Using GFN1-xTB in tblite 0.8.0, I looked for the strain along [1-100] under uniaxial stress at which the mean nearest-neighbour distance of GaAlAs2 (R3m) equals 2.4221 Å to within 0.0010 Å. Only the following settings could be computed: -3, -1.5, 0, +1.5 and +3 %.

The first calculation, at -1.5 %, comes out at 2.4315 Å.

So far the value was too high. It is well established that stretching a crystal usually moves its atoms apart, so the next setting to try was -3 %, and it gave 2.4228 Å. This is within the tolerance, so the search is over.